Among 11 crystals that contain silver, one with a maximum zone-centre phonon frequency without LO shift of 229 cm⁻¹ within 10 cm⁻¹ is searched for. Each candidate is calculated in turn with PBE+D3(BJ) using VASP 6.6.1. Values of mean nearest-neighbour distance already calculated for the candidates are collected in the following table.

```
candidate        mean nearest-neighbour distance (Å)
AgBiAsI (R3m)                                   2.88
AlAgPCl (R3m)                                   2.53
Ag4I3Cl (P3m1)                                  2.78
ScAgBr4 (P2/m)                                  2.68
ZrAg2WS4 (P3m1)                                 2.46
ScAgCl4 (P2/m)                                  2.52
InAgH4O4 (P2/m)                                 1.24
InAgI4 (P2/m)                                   2.94
Ag2ICl (P4mm)                                   2.72
CuAgBr2 (P-4m2)                                 2.65
GaAgBr4 (C2/m)                                  2.59
```

For crystals that contain silver, earlier calculations indicate that the maximum zone-centre phonon frequency without LO shift is mostly lower where the mean nearest-neighbour distance is larger. Candidates are selected with this in mind.

AlAgPCl is calculated first, giving 402 cm⁻¹. The result is too high. GaAgBr4, whose mean nearest-neighbour distance is larger at 2.59 Å, follows and gives 228 cm⁻¹. The crystal sought is thus identified after two runs.